I looked for a crystal among 12 crystals of space group R32 with a transverse speed of sound of 2.981 km/s, within 0.070 km/s, calculating the transverse speed of sound for one candidate at a time with PBEsol in VASP 6.6.1.

For reference, the candidates and their volume per atom, known from earlier calculations, are:

| candidate | volume per atom (Å³) |
|---|---|
| Ni3S2 | 12.858 |
| TaNb2N3 | 10.649 |
| YGaO3 | 11.991 |
| LiTa2AgO6 | 11.389 |
| ScGaO3 | 10.680 |
| YAlO3 | 11.312 |
| CdSnO3 | 12.965 |
| YInO3 | 13.609 |
| AlGaSe3 | 20.838 |
| LuYO3 | 13.883 |
| Sc5AlN6 | 12.651 |
| MgHfO3 | 11.348 |

I picked the next candidate using a trend seen in earlier results for crystals of space group R32, where those with a larger volume per atom mostly have a lower transverse speed of sound.

The first candidate is YAlO3, whose transverse speed of sound comes out as 4.038 km/s. Since the result exceeds the target, the next candidate has a larger volume per atom. I took LuYO3 (13.883 Å³) and obtained 3.022 km/s. With this result, the crystal meets the target value 2.981 km/s, and no further candidates were needed.